Matching a set density for Co3Si2Ge (Cmmm) by varying the biaxial strain in the (010) plane

The density of Co3Si2Ge (Cmmm) is calculated at several values of biaxial strain in the (010) plane with PET-OMat-S in UPET, until it reaches 7.458 g/cm³ to within 0.009 g/cm³. Runs can be carried out at -2, -1, 0, +1 and +2 %, and nowhere in between.

The initial calculation, at 0 %, returns 7.432 g/cm³.

At this stage the result is too low. It is known that stretching a crystal usually lowers its density, so the search moved to -1 %, which gave 7.478 g/cm³. No available setting reaches 7.458 g/cm³ within the tolerance. The adjacent settings -1 % and 0 % give results on either side of it. Setting -1 % is the closer, with 7.478 g/cm³, and a linear estimate between the two gives about -0.6 %.